Among 13 films with (110) faces that contain tungsten, I searched for a surface energy of 3.338 J/m² within 0.050 J/m², running PBEsol in VASP for one candidate at a time.

For reference, here is the mean nearest-neighbour distance of every candidate, taken from earlier calculations:

```
candidate     crystal structure    film  mean nearest-neighbour distance (Å)
TaVWSi6(110)               I4mm   9.0 Å                                2.537
TiNi2W(110)              P4/mmm   3.7 Å                                2.400
WB(110)                I4_1/amd   4.4 Å                                2.033
Ni4W(110)                  I4/m   4.0 Å                                2.440
WP(110)                  I4_1md   5.7 Å                                2.376
W3Mo2(110)                 C2/m   8.4 Å                                2.586
WMo(110)              CsCl type  13.3 Å                                2.671
TiRu2W(110)              P4/mmm  12.5 Å                                2.584
WMo6(110)                  C2/m   4.3 Å                                2.457
W(110)                      bcc  13.5 Å                                2.688
WMoSi4(110)                C2/m   8.9 Å                                2.538
WMo3(110)                P4/mmm   8.9 Å                                2.649
TaW3(110)                 Fm-3m   4.5 Å                                2.609
```

In films with (110) faces that contain tungsten, the mean nearest-neighbour distance and surface energy have mostly moved together in earlier results: a larger mean nearest-neighbour distance, a higher surface energy. That is used to pick the next candidate. I started with TiNi2W(110). Result: 2.428 J/m². Too low, so next a crystal with a larger mean nearest-neighbour distance: W(110) (2.688 Å), which gives 3.564 J/m². A linear estimate through the last two runs gives about 2.631 Å in mean nearest-neighbour distance. The closest candidate not yet run is WMo3(110), at 2.649 Å. It gives 3.212 J/m². Too low. Moving to a larger mean nearest-neighbour distance, I ran WMo(110) (mean nearest-neighbour distance 2.671 Å) and got 3.348 J/m². This crystal meets the target within the tolerance. Total: four runs.